**Volume per atom among crystals of two elements**

This entry searches 11 crystals of two elements for a volume per atom of 28.686 Å³, allowing a deviation of 0.800 Å³. Each candidate is calculated separately with revPBE in ABINIT. The candidates, together with their known mean atomic mass, are as follows:

```
candidate    structure  mean atomic mass (u)
GeO2             Fd-3m                 34.88
MgSe         rock salt                 51.64
BaS          rock salt                 84.70
SrS          rock salt                 59.84
SiC        zinc blende                 20.05
MoSi2           P6_222                 50.71
MgO          rock salt                 20.15
SnO2             Fd-3m                 50.24
Mg3As2           P-3m1                 44.55
AlIr         CsCl type                109.60
MgS          rock salt                 28.18
```

The choice follows a trend seen in earlier results for crystals of two elements, in which a higher mean atomic mass mostly goes with a larger volume per atom.

The first calculation concerns MgO, and the result is 9.859 Å³. The value lies below the target. The search therefore turns to BaS, whose mean atomic mass of 84.70 u is higher, and obtains 34.306 Å³. Drawing a straight line through the last two points, one expects the target at a mean atomic mass of roughly 69.86 u. SrS, with 59.84 u, lies nearest to this and yields 28.563 Å³. Its value lies within the tolerance, and this crystal is accordingly the one that was sought. The search required three runs.